Search over pressure for a target band gap of LiBr (wurtzite)

For LiBr (wurtzite), the question was at which pressure its band gap would equal 6.36 eV, within 0.02 eV. It was answered with HSE06@PBE calculations run in GPAW. Relaxed structures were taken from prior PBEsol calculations. Only 0, 1.5, 3 and 4.5 GPa were available as settings for the runs.

A first run was made at 0 GPa, giving 6.06 eV.

Because the first run had already used an extreme setting and its value was too low, the search could only move in one direction. The next run used 3 GPa, which gave 6.36 eV. That value was close enough to 6.36 eV, and the search stopped there, having taken two runs.